### Mean nearest-neighbour distance of GeSn2C (P-4m2) as a function of biaxial strain in the (001) plane

Sought here is the biaxial strain in the (001) plane at which GeSn2C (P-4m2) attains a mean nearest-neighbour distance of 2.3919 Å, within 0.0020 Å, as calculated with PBE in GPAW. Runs are restricted to -2, -1, 0, +1 and +2 %, and no intermediate settings can be computed.

The search begins at −1 %, which gives 2.3710 Å. Because stretching a crystal usually moves its atoms apart, a value that is too low calls for a move toward 0 %. The run there gives 2.3808 Å. Drawing a straight line through the last two results puts the target near +1.1 %, so the next run is at +1 %. It gives 2.3906 Å. The target of 2.3919 Å is met within the tolerance, and no further runs are needed.